This search looked for a crystal among 11 crystals of three elements with a formation energy of -2.5715 eV/atom, within 0.1000 eV/atom. The formation energy was computed one candidate at a time, with PBEsol in Quantum ESPRESSO. The following table gives the mean nearest-neighbour distance of the candidates, which had been calculated earlier.

\begin{tabular}{lrr}
\hline
candidate & structure & mean nearest-neighbour distance (Å) \\
\hline
Sn3PbTe4 & Pm-3m & 3.16 \\
Ag2AuBi & P-6m2 & 2.87 \\
ZrSiC2 & R3m & 1.97 \\
Zr3GeO8 & R-3m & 2.12 \\
Y3InN4 & R-3m & 2.39 \\
SrZr3O6 & R32 & 2.10 \\
MgNiTe4 & P2\_1/c & 2.64 \\
Na2SiO3 & Cmc2\_1 & 1.85 \\
Sc2AlN3 & P-3m1 & 2.15 \\
TaVO5 & Pmn2\_1 & 1.79 \\
Al7GaN8 & Pmm2 & 1.90 \\
\hline
\end{tabular}

Earlier results for crystals of three elements showed that those with a larger mean nearest-neighbour distance mostly had a higher formation energy, and this was used to guide the choice of candidates.

1. The first candidate was Sc2AlN3, with a calculated formation energy of -1.7992 eV/atom.
2. Because the result was too high, the search turned to a smaller mean nearest-neighbour distance. Na2SiO3, with a mean nearest-neighbour distance of 1.85 Å, gave -2.3964 eV/atom.
3. The value was too high. The next candidate therefore had a smaller mean nearest-neighbour distance: TaVO5, with 1.79 Å, which gave -2.6043 eV/atom.

Since this was close enough to -2.5715 eV/atom, this crystal was the one looked for and the search ended after three runs.